## The mean nearest-neighbour distance of SrTe (rock salt) as a function of the biaxial strain in the (111) plane

To find the biaxial strain in the (111) plane for which the mean nearest-neighbour distance of SrTe (rock salt) equals 3.3767 Å within 0.0020 Å, we run a series of PET-OMat-S calculations in UPET. Runs can be carried out at 0, +1.2, +2.4 and +3.6 % but not in between or beyond these settings.

A first calculation at 0 % yields 3.3630 Å. It is well established that stretching a crystal usually moves its atoms apart. With the current value too low, the sensible next choice is +1.2 %, and it yields 3.3780 Å. With the result inside the tolerance around the target of 3.3767 Å, the search is complete. If we interpolate between the runs, the point where the result equals 3.3767 Å lies near +1.10 %.